### Finding the strain along [001] under uniaxial stress that gives TiO2 (P4_2/mnm) the wanted volume per atom

This page tracks a search: what strain along [001] under uniaxial stress brings the volume per atom of TiO2 (P4_2/mnm) to 10.087 Å³, to within 0.005 Å³? The calculations use LDA in CP2K. Only -1, 0, +1 and +2 % are available as settings for the runs.

We start at 0 % and get 10.058 Å³.

The current value is too low. Physics tells us that stretching a crystal usually gives it more volume. On that basis we pick +2 % next and get 10.119 Å³.

A straight line through the last two points meets the target at roughly +1.0 %. At +1 %, the nearest setting, we get 10.089 Å³.

With this result inside the tolerance, the search is complete.